## Screening bismuth-doped crystals for a target change in volume per atom

Candidates come from a set of 11 bismuth-doped crystals, and PET-OMAD-S calculations in UPET 0.3.1 give the change in volume per atom of each in turn until one reaches 2.24 %, within 0.10 %. Earlier calculations give the distance to the site's neighbours of each candidate, as listed below.

```
candidate  crystal structure                                                                defect  mean distance to neighbours (Å)
PdTe2                   Pa-3                                            Bi-doped, cell of 24 atoms                           2.8302
In4Sn3Pb               I-42m                                            Bi-doped, cell of 32 atoms                           3.1372
Zr2TaNbN4               Pmm2                                            Bi-doped, cell of 32 atoms                           2.3797
Ag5Pb2O6               P-31m                                            Bi-doped, cell of 26 atoms                           2.3187
NbO                    Pm-3m                                            Bi-doped, cell of 24 atoms                           2.2877
TaPbS2              P6_3/mmc                                            Bi-doped, cell of 32 atoms                           2.8714
GaAs                wurtzite  Bi-doped, −1.2% biaxial strain in the (0001) plane, cell of 72 atoms                           2.6371
BeTe                wurtzite                                            Bi-doped, cell of 36 atoms                           2.4454
PdPtSiGe              P2_1/m                                            Bi-doped, cell of 32 atoms                           2.8290
PbTe               NiAs type                                            Bi-doped, cell of 32 atoms                           3.1926
Zr3Tl                  Pm-3n                                            Bi-doped, cell of 32 atoms                           3.1252
```

The choice follows a trend in earlier results for bismuth-doped crystals: where the distance to the site's neighbours is larger, the change in volume per atom is mostly smaller.

1. First, we calculate Bi-doped BeTe and obtain 0.40 %.
2. Too low, so we turn to Bi-doped NbO, whose distance to the site's neighbours of 2.2877 Å is smaller. It gives 4.03 %.
3. We next calculate Bi-doped Zr2TaNbN4, whose distance to the site's neighbours of 2.3797 Å lies nearest to the estimate of about 2.3655 Å from a straight line through the last two results. It gives 3.07 %.

Based on the completed runs and the rule that guides the search, the wanted crystal should show distance to the site's neighbours between 2.3797 Å and 2.4454 Å. None of the untried candidates lies in that window, so the search closes here. The nearest value belongs to Bi-doped Zr2TaNbN4, which gives 3.07 %.